At what strain along [100] under uniaxial stress is the volume per atom of HfCl4 (P2/c) equal to 27.02 Å³, within 0.02 Å³? PBE+D3(BJ) calculations in GPAW 26.7.0 give the answer. The available settings are -1, 0, +1 and +2 %, and no others can be run.

A run at 0 % yields 26.98 Å³. The current value is too low. It is known that stretching a crystal usually gives it more volume. This points to +2 %, and the run there gives 27.22 Å³. Since the target falls between 0 % and +2 %, a run at +1 % follows. It gives 27.09 Å³. Neither neighbour is within the tolerance: 0 % and +1 % bracket 27.02 Å³ but both miss. Closest: 0 %, at 26.98 Å³. A straight line between the two gives roughly +0.4 %.